The task is to find the pressure at which the lattice parameter a of NaAuC2N2 (R-3) reaches 5.97 Å, within 0.03 Å. We answer it with r2SCAN+rVV10 calculations in VASP 6.6.1. Calculations are available only at 0, 2.5, 5, 7.5 and 10 GPa, so the answer has to be chosen from among these settings.

At 0 GPa, the first run gives a value of 6.37 Å. We know that pressure usually shortens the lattice parameters. With the value so far too high, this tells us to continue with 5 GPa, and that run yields 5.96 Å. With this result inside the tolerance, the search is finished. An interpolation between the runs puts exactly 5.97 Å at roughly 4.88 GPa.